For Ga2Cd3SnO8 (Cm), the biaxial strain in the (100) plane is to be found at which the strain normal to the plane equals −1.837 % within 0.200 %. To this end, a series of calculations is performed in MACE with MACE-MPA-0. Runs were possible at -2, -1, +1 and +2 % only, and the discussion below is confined to these settings.

At +1 %, the initial calculation yields a value of −0.868 %.

At +2 %, the calculation gives −1.731 %. This setting was selected because the preceding value was too high and because a crystal that is stretched in a plane usually gets thinner across it. As this value is within the tolerance of the target, the search is concluded, having required two runs in total.